## Finding the biaxial strain in the (010) plane that sets the volume per atom of Hf3C2N (C2/m)

Which biaxial strain in the (010) plane brings the volume per atom of Hf3C2N (C2/m) to 12.27 Å³ within 0.02 Å³? Runs with r2SCAN in VASP answer this. The available settings are 0, +0.75, +1.5 and +2.25 %. No other settings can be run.

A first calculation at 0 % returns 12.13 Å³.
The current value is too low, and stretching a crystal usually gives it more volume. We therefore try +1.5 % and get 12.42 Å³.
From the last two runs, a straight line hits the target at roughly +0.72 %. At +0.75 %, the closest setting, the result is 12.27 Å³.
This is within the tolerance, so the search ends.